I want the biaxial strain in the (010) plane at which ZrSi (Pnma) has a mean nearest-neighbour distance of 2.5849 Å, to within 0.0006 Å. To find it, I run PET-OMAD-S calculations in UPET. The settings available to me are -1.5, -0.75, 0, +0.75 and +1.5 %, and nothing in between.

My first calculation is at −1.5 %, and the result is 2.5808 Å.

With the value too low, I use the fact that stretching a crystal usually moves its atoms apart and pick −0.75 % next. This gives 2.5853 Å.

This satisfies the tolerance, so no further run is needed.

For exactly 2.5849 Å, interpolation between my runs gives about −0.817 %.